# Finding the biaxial strain in the (100) plane that gives PdPtSi2 (P2_1/m) a chosen density

For PdPtSi2 (P2_1/m), we look for the biaxial strain in the (100) plane that gives a density of 10.188 g/cm³ (within 0.010 g/cm³). Calculations with PBEsol in VASP will tell us. Our choice is limited to -3, -2, -1 and 0 %. Any other setting is outside what we can compute.

Our starting point is 0 %. There the value is 10.083 g/cm³.
We are too low at the moment. Recall that stretching a crystal usually lowers its density. This points us to -1 %, which gives 10.183 g/cm³.
That meets the tolerance. No further runs are needed.